Adjustment of the change in volume per atom of CoNiSiGe (Pmmm) by variation of pressure

Calculations with PBEsol in VASP were used to establish at which pressure the change in volume per atom of CoNiSiGe (Pmmm) comes to −2.8 %, with a tolerance of 0.2 %. The runs are restricted to the settings 3, 6, 9 and 12 GPa.

The first setting tested was 3 GPa, giving −1.5 %. The first run was made at the extreme end of the available settings, and its result was too high. Only settings on one side therefore remain, and 6 GPa was taken next. It gave −2.9 %. This lies within the tolerance, and the search was completed. An exact value of −2.8 % would be expected at approximately 5.79 GPa, by interpolation between the runs.